Searching crystals of space group P-3m1 for a chosen density

Which of 15 crystals of space group P-3m1 has a density of 8.03 g/cm³, within 0.50 g/cm³? To find out, the density is calculated with PBE in the unnamed code, one candidate at a time.

We already have the mean atomic mass of each crystal, as listed here.

```
candidate  mean atomic mass (u)
Gd2ZrN3                      75
Pt3I2                       168
BP2                          24
MgCd2SO2                     52
Al3P2                        29
K3W2                         97
Na3F2                        21
Cd2Cu2O                      74
ZnIn2O6                      43
InSi2B3                      34
W3C2                        115
Y2AlN3                       41
Cu3Mo2                       77
CdSnO2                       66
NiPt5                       172
```

Earlier results for crystals of space group P-3m1 show that those with a higher mean atomic mass mostly have a higher density. This guides the choice of the next candidate.

Calculated first, Al3P2 yields a density of 2.71 g/cm³. That is too low, so the next candidate should have a higher mean atomic mass: Cu3Mo2, at 77 u. It gives 9.14 g/cm³. A straight-line estimate from the last two runs calls for a mean atomic mass of around 69 u. Next comes CdSnO2, the nearest remaining candidate at 66 u, which gives 7.12 g/cm³. If the last two results are joined by a straight line, the target falls at a mean atomic mass of roughly 71 u. Of the remaining crystals, Cd2Cu2O (74 u) is nearest, and it yields 8.04 g/cm³. That matches the target of 8.03 g/cm³ within the tolerance, so the search ends with this crystal.